Which share of Y replaced by Ti gives the wanted transverse speed of sound for YN (rock salt)

The transverse speed of sound of YN (rock salt) should come to 5.426 km/s, within 0.030 km/s. I search over the share of Y replaced by Ti, with PET-OMAD-S in UPET. The available settings are 0, 25, 75 and 100 %, and nothing in between.

The first run, at 100 %, gives 5.481 km/s.

I started at one end of the available settings and the value was too high. Every remaining setting lies on one side. With 75 % the value is 5.407 km/s.

This is close enough to 5.426 km/s. The search ends after two runs.